**On the share of Ga replaced by Al required for a specified density in Ga2In3P5 (I-4m2)**

This section seeks the share of Ga replaced by Al for which Ga2In3P5 (I-4m2) attains a density of 4.367 g/cm³, allowing a deviation of 0.030 g/cm³. The density is calculated with HSE06 using VASP. Runs were possible at 0, 25, 50, 75 and 100 % only, and the discussion below is confined to these settings.

A first run is made at 0 %, yielding 4.526 g/cm³. With the initial run placed at the end of the range and its result lying above the target, every remaining candidate setting lies on a single side. Of these, 25 % is taken next, and it gives 4.376 g/cm³. This lies within the tolerance, and the search therefore ends after two runs.